# Finding the volume per atom that gives LiCl (CsCl type) a chosen band gap

This search uses r2SCAN in VASP 6.6.1 to find the volume per atom at which LiCl (CsCl type) reaches a band gap of 5.39 eV within 0.02 eV. The calculations can only be run at the following settings: 16.976, 17.512, 18.026 and 18.551 Å³.

We begin at 18.551 Å³ and obtain 5.14 eV. We started at the edge of the range of settings. That result was too low, which left only the settings on one side as candidates. Of these, 17.512 Å³ came next, with a result of 5.39 eV. That is close enough to the target of 5.39 eV, and no further runs were needed. In total the search took two runs.